At which pressure does the effective hole mass of LaLuAl2O6 (P-3m1) come to 2.155 mₑ, within 0.007 mₑ? Calculations with r2SCAN in VASP 6.6.1 answer the question. The data set contains runs at 0, 3, 6, 9 and 12 GPa only.

We start at 3 GPa and obtain 2.044 mₑ. The value lies below the target. A single run cannot tell the direction, so we try 6 GPa next and obtain 2.079 mₑ. The last two runs, joined by a straight line, point to about 12.5 GPa. The closest available setting, 12 GPa, gives 2.157 mₑ. The result is close enough to the target, and no further run is needed.